At which isotropic strain does the minimum direct gap of La2O3 (P-3m1) reach 3.78 eV, within 0.01 eV? We answer this with calculations using PBEsol in the unnamed plane-wave code. Settings in between cannot be run. The allowed settings are -5.33, -4.99, -4.04, -3.31 and 0 %.

At 0 %, the first run gives 3.86 eV.
The first run was made at an extreme setting. Its result was too high. That leaves only the settings on one side. The next choice is -3.31 %, which gives 3.78 eV.
This value is close enough to the target. No further runs are needed.